We search 8 crystals that contain zirconium for a density of 5.5 g/cm³, within 0.1 g/cm³, using rigid-ion Morse calculations in LAMMPS, one candidate after another.

Known in advance is the mean atomic mass of each candidate, as listed here:

| candidate | structure | mean atomic mass (u) |
|---|---|---|
| SrCaZrTiO6 | P-42_1m | 36.28 |
| ZrSiGe2O8 | C2/m | 32.71 |
| ZrSn3O8 | Cm | 47.95 |
| ZrSiO4 | P4/nbm | 30.55 |
| Ba3ZrTi2O9 | P4/mmm | 49.53 |
| SrCaZr2O6 | Cmmm | 40.61 |
| ZrTi3O8 | C222 | 30.23 |
| SrSc2ZrO6 | I-42m | 36.48 |

Earlier results for crystals that contain zirconium show that those with a higher mean atomic mass mostly have a higher density, and this guides the choice. As a first candidate, ZrTi3O8 gives 4.1 g/cm³. That is too low, so the next candidate should have a higher mean atomic mass: ZrSn3O8, with 47.95 u. It gives 5.6 g/cm³. The search among the candidates therefore ends with this crystal, whose result lies within the tolerance.